The goal is a shortest interatomic distance of 1.984 Å for KZnF3 (cubic perovskite), with a tolerance of 0.002 Å. We vary the biaxial strain in the plane normal to [001] and calculate each case with PBEsol in the unnamed code. Not every setting can be computed. The runs are limited to 0, +0.6, +1.2, +1.8 and +3 %.

A first calculation at 0 % gives 2.026 Å. The first setting tried was the outermost one available. The value it produced was too high. Only one direction is left open. The next run uses +1.2 % and returns 2.008 Å.

A linear estimate from the last two runs puts the target at about +2.80 %. The closest setting we can use is +3 %, and it gives 1.984 Å. This is within the tolerance of the target, so the search ends after three runs.